Effect of biaxial strain in the (001) plane on the volume per atom of IrMoO5 (Amm2)

At which biaxial strain in the (001) plane does the volume per atom of IrMoO5 (Amm2) equal 13.365 Å³, within 0.040 Å³? The question is answered by PBEsol calculations in Quantum ESPRESSO. No settings other than 0, +1.2, +2.4 and +3.6 % are accessible to calculation.

The search begins at 0 %, where the result is 12.870 Å³.

At this stage the result was too low. It is known that stretching a crystal usually gives it more volume. Accordingly, the search moved to +2.4 %, where the calculated value was 13.362 Å³.

This satisfies the tolerance. In total the search comprised two runs.